Which of 9 elemental crystals has a linear thermal expansion coefficient at 300 K of 17.04 ×10⁻⁶/K, to within 0.30 ×10⁻⁶/K? To answer this, candidates are calculated one after another with PBEsol, using VASP.

The candidates and their shear moduli, as known from earlier calculations, are summarised below.

| candidate | structure | shear modulus (GPa) |
|---|---|---|
| As | R-3m | 39 |
| Ge | P4_32_12 | 48 |
| Cu | P6_3/mmc | 57 |
| Ba | fcc | 5 |
| C | diamond | 526 |
| Tc | hcp | 154 |
| Ir | R-3m | 192 |
| P | R-3m | 67 |
| Au | hcp | 30 |

Within elemental crystals, earlier results suggest that the linear thermal expansion coefficient at 300 K is mostly smaller where the shear modulus is higher. The candidates are chosen with this in mind. The search started from Cu, for which the calculated linear thermal expansion coefficient at 300 K is 14.09 ×10⁻⁶/K. Because the result is too low, a candidate with a lower shear modulus followed, namely Ba with 5 GPa. The calculated value is 17.04 ×10⁻⁶/K. As this agrees with the target of 17.04 ×10⁻⁶/K, the crystal in question is the one sought, found after two runs.